From a set of 9 films with (001) faces, a crystal with an electron affinity of 0.71 eV, allowing a deviation of 0.10 eV, is to be found. Each candidate is calculated individually in GPAW 26.7.0 at the HSE06@PBE level. Relaxed structures from PBE served as input for the calculations reported here. The following table lists the band gap of every candidate, as known from earlier calculations.

| candidate | crystal structure | film | band gap (eV) |
|---|---|---|---|
| Hf2S3O(001) | P2_1 | 13.1 Å | 2.500 |
| Li2CO3(001) | C2/c | 5.8 Å | 6.661 |
| Mg2ZnO3(001) | Immm | 18.1 Å | 3.111 |
| RuP4(001) | P-1 | 18.8 Å | 1.155 |
| CsAgCl2(001) | Cmcm | 8.7 Å | 4.199 |
| AgP2(001) | P2_1/c | 18.1 Å | 0.633 |
| AlGaO3(001) | C2/m | 11.2 Å | 3.124 |
| MgSiO3(001) | Pnma | 9.7 Å | 5.187 |
| SnS2(001) | Fd-3m | 10.5 Å | 1.747 |

In earlier results for films with (001) faces, the electron affinity is mostly smaller when the band gap is larger. The selection of candidates is based on this.

As the first candidate, AlGaO3(001) is calculated, and its electron affinity comes out as 5.25 eV. A larger band gap is sought in the next candidate because the last result lies above the target. This leads to Li2CO3(001), with 6.661 eV, which gives 0.77 eV. This is within the tolerance around the target of 0.71 eV, so this crystal is the one sought. The search is ended after two runs.